## Locating the pressure at which InCuAg (P-6m2) reaches the wanted mean nearest-neighbour distance

Task for InCuAg (P-6m2): tune the pressure until the mean nearest-neighbour distance hits 2.6472 Å, within 0.0030 Å. All runs use r2SCAN in VASP. The only settings we can calculate are 0, 3, 6 and 9 GPa.

The run at 0 GPa gives 2.6690 Å.

The current value is too high. Because pressure usually brings the atoms closer together, the search continues with 3 GPa and gets 2.6457 Å.

We stop at 3 GPa, where the value of 2.6457 Å meets the target. The search uses two runs.

For exactly 2.6472 Å, interpolation between runs suggests about 2.81 GPa.